At which pressure does BaLiF3 (cubic perovskite) attain a volume per atom of 11.9 Å³ within 0.1 Å³? I address this question with PBEsol in CP2K 2026.2. Only the settings 0, 2, 4, 6 and 8 GPa could be computed, so the answer has to be chosen from among them.

The initial run at 0 GPa gives a value of 12.7 Å³.

At this point my result was too high. It is known that pressure lowers the volume per atom, so the next setting I chose was 4 GPa, and it yielded 12.2 Å³.

The last two runs, joined by a straight line, put the target at roughly 6.4 GPa. At 6 GPa, the nearest available setting, I find 11.9 Å³.

This is close enough to 11.9 Å³ to meet the tolerance, and I stopped there.

Below, the runs appear in the order of their execution.

| pressure (GPa) | volume per atom (Å³) |
|---|---|
| 0 | 12.7 |
| 4 | 12.2 |
| 6 | 11.9 |